In this exercise we look for the biaxial strain in the (0001) plane at which K4NaCl5 (R-3m) has a minimum direct gap of 5.541 eV, within 0.010 eV. The calculations are done with r2SCAN in VASP 6.6.1. Before these calculations, the structures were relaxed with PBE, a different method. The setting cannot be varied freely here, because results can be obtained at -1.2, 0, +1.2 and +2.4 % and at no other values.

Starting at 0 %, we find 5.617 eV.

We are above the target and do not yet know the direction to move in, so we calculate at −1.2 % as well and get 5.689 eV.

If the last two results are joined by a straight line, the target falls at about +1.3 %. We calculate at +1.2 %, the available setting nearest to it, and get 5.543 eV.

That settles it: +1.2 % gives 5.543 eV, which meets the target of 5.541 eV after three runs.

The following table brings the runs together in the order in which they were made, so the steps of the exercise can be followed at a glance.

| strain (%) | minimum direct gap (eV) |
|---|---|
| 0 | 5.617 |
| −1.2 | 5.689 |
| 1.2 | 5.543 |